Adjusting biaxial strain in its plane to reach a target mean nearest-neighbour distance for MoTe2 (single layer)

Which biaxial strain in its plane gives MoTe2 (single layer) a mean nearest-neighbour distance of 2.700 Å, within 0.001 Å? Each run is an LDA calculation in VASP 6.6.1. Calculations can be done at 0, +1, +2 and +4 % only.

Run 1 at 0 % yields 2.694 Å. So far the result is too low. Because stretching a crystal usually moves its atoms apart, the search moves to +1 %. The result there is 2.700 Å. That is near enough to 2.700 Å, so the search ends after two runs.